# The elastic constant C12 of crystals of three elements: a targeted search

Which of 10 crystals of three elements has an elastic constant C12 of 38 GPa, within 5 GPa? The candidates are calculated one by one with HISS in the unnamed code.

Earlier calculations provide the mean nearest-neighbour distance for each candidate, as given in the following table.

| candidate | structure | mean nearest-neighbour distance (Å) |
|---|---|---|
| LiGaSe2 | I-42d | 2.434 |
| BaMgSi3 | I-4m2 | 2.804 |
| Ti3AsO2 | P-3m1 | 2.197 |
| BaMgGa3 | I-4m2 | 2.837 |
| TiAlPt2 | P4/mmm | 2.654 |
| Y3InO | Pm-3m | 2.580 |
| Cd2SeO | P-4m2 | 2.370 |
| ZnCd3Te4 | P3m1 | 2.758 |
| TiPtGe | half-Heusler | 2.558 |
| TiAlAg2 | P4/mmm | 2.800 |

Among crystals of three elements, a larger mean nearest-neighbour distance has mostly gone with a lower elastic constant C12 in earlier results, and the search makes use of this. Starting with TiAlAg2, the calculation gives an elastic constant C12 of 47 GPa. With the value too high, BaMgGa3 is chosen next for its larger mean nearest-neighbour distance of 2.837 Å. Its result is 31 GPa. As the value falls short of the target, the next candidate is chosen with a smaller mean nearest-neighbour distance. This is BaMgSi3 (2.804 Å), which yields 40 GPa. The result matches the target of 38 GPa, so this is the crystal that was looked for.